Finding the number of layers that gives CaH2O2 (P-3m1) the wanted ionisation energy

Here's the question: at which number of layers does the ionisation energy of CaH2O2 (P-3m1) reach 5.137 eV, to within 0.006 eV? We answer it with r2SCAN+D3(BJ) calculations in GPAW. Just so it's clear where the structures come from, they had been relaxed with PBE+D3(BJ) beforehand, not with the method used for these values. Our options for the calculation are 1, 2, 3 and 4 layers. Any answer has to be one of these.

Our first run is at 2 layers, and it returns 5.169 eV. That's too high, and from one run we can't tell which way to move, so the next run is at 4 layers. It gives 5.127 eV. Since 2 layers and 4 layers fall on opposite sides of the target, 3 layers, which sits between them, is next. It gives 5.141 eV. So we are within the tolerance of the target and can stop here.